Using LDA as run in the unnamed plane-wave code, calculations are performed for BN (wurtzite) at several values of the biaxial strain in the plane normal to [001] until its band gap lies within 0.02 eV of 4.57 eV. It should be kept in mind that the runs are restricted to the settings -3, -2.4, -1.8, -1.2, -0.6 and 0 %.

As a starting point, a run at 0 % yields 4.93 eV.

With the first run at an extreme setting and its value too high, all remaining choices lay on one side. Of these, -0.6 % was taken next. Its result was 4.87 eV.

A straight line through the last two results reaches the target at about -3.60 %. The nearest available setting is -3 %, which gives 4.57 eV.

This result lies close enough to the target, so no further runs are needed.

The following table gathers the runs described above and gives them in the order in which they were done.

| strain (%) | band gap (eV) |
|---|---|
| 0 | 4.93 |
| -0.6 | 4.87 |
| -3 | 4.57 |